The question was which of 13 films that contain silver had a surface energy of 0.71 J/m², within 0.03 J/m². The surface energy was calculated for one candidate at a time with PBE in GPAW. Values of the mean nearest-neighbour distance for all candidates came from earlier calculations and are shown below.

```
candidate        crystal structure    film  mean nearest-neighbour distance (Å)
SrAg4As2(10-11)               R-3m   3.9 Å                                 2.64
CuAgAs2Te2(100)             Pmn2_1   4.4 Å                                 2.49
AlAgTeSe(010)                   Cc  13.2 Å                                 2.54
AgAs2(001)                    Pnnm   9.1 Å                                 2.54
YInAg(110)                    I4mm   4.9 Å                                 2.99
CaAg(100)                     Cmcm   8.2 Å                                 2.98
CuAgF4(001)                 P2_1/c   5.7 Å                                 1.90
Ag2GeS3(010)                Cmc2_1   3.5 Å                                 2.27
Ag2Pd(001)                    Immm   4.3 Å                                 2.81
GaAg2(10-10)                 P-62m  20.3 Å                                 2.75
Al3Ag(010)                    C2/m   8.9 Å                                 2.75
YAgF4(11-20)                  R-3m   7.9 Å                                 2.23
CuAg2Sn(010)                P2_1/m   4.6 Å                                 2.75
```

For films that contain silver, a larger mean nearest-neighbour distance had mostly coincided with a higher surface energy in earlier results, so candidates were selected with this in mind. The calculation for CuAgF4(001), the first candidate, gave 0.11 J/m². The value fell short of the target, and AlAgTeSe(010), whose mean nearest-neighbour distance of 2.54 Å was larger, was calculated next. It gave 0.25 J/m². As the result lay below the target, YInAg(110) was taken next for its larger mean nearest-neighbour distance of 2.99 Å, and it gave 0.70 J/m². This crystal therefore matched the target of 0.71 J/m², and the search was complete after three runs.